Which of 14 crystals of the Cu3Au type has a density of 2.83 g/cm³, within 0.60 g/cm³? I calculate the density candidate by candidate with PBEsol in VASP.

The table lists the known mean atomic mass of each candidate.

| candidate | mean atomic mass (u) |
|---|---|
| CdPt3 | 174 |
| Nb3Ge | 88 |
| Mn3Al | 48 |
| NiRu3 | 90 |
| NaSn3 | 95 |
| Mg3P | 26 |
| ZnFe3 | 58 |
| CoAg3 | 96 |
| Sr3Ca | 76 |
| MgGa3 | 58 |
| Pd3Ge | 98 |
| Ni3Ge | 62 |
| CaBi3 | 167 |
| Pt3Ge | 164 |

In earlier results for crystals of the Cu3Au type, the ones with a higher mean atomic mass have mostly shown a higher density. This guides which candidate I try next.

For the first candidate, NiRu3, the result is 11.85 g/cm³. With the result above the target, I go to a lower mean atomic mass and calculate Mg3P (26 u). It gives 2.31 g/cm³. With this crystal the target is met, and I end the search after two runs.